Question: at which pressure does the mean nearest-neighbour distance of Pr2MgSnO6 (P4/mmm) reach 2.076 Å, within 0.002 Å? Calculations with PBEsol in VASP answer it. Runs are possible only at the following settings: 0, 2.5, 5 and 10 GPa.

The first run, at 0 GPa, gives 2.097 Å.

2.5 GPa is chosen next, because the value is too high and pressure usually brings the atoms closer together. It gives 2.086 Å.

A linear estimate from the last two runs gives about 4.8 GPa. The next run uses the nearest setting, 5 GPa, and gives 2.076 Å.

This lies within the tolerance of the target, so no further run is needed. Total: three runs.